Determination of the strain along [100] under uniaxial stress at which NiPd2RuSi4 (Pm) reaches a specified volume per atom

At which strain along [100] under uniaxial stress does the volume per atom of NiPd2RuSi4 (Pm) come to 13.946 Å³, to within 0.009 Å³? Calculations with MACE-MPA-0 in MACE 0.3.16 are used to answer this. Calculations are available only at the following settings: -2.4, -1.2, 0, +1.2 and +2.4 %.

Starting at 0 %, the value obtained is 13.850 Å³. So far the result is too low. It is known that stretching a crystal usually gives it more volume. The search therefore moves to +1.2 %, which yields 13.898 Å³. A linear estimate based on the last two results places the target near +2.4 %. The closest setting that can be used is +2.4 %, and it yields 13.946 Å³. This is close enough to the target of 13.946 Å³ to satisfy the tolerance. The search therefore ends, having required three runs.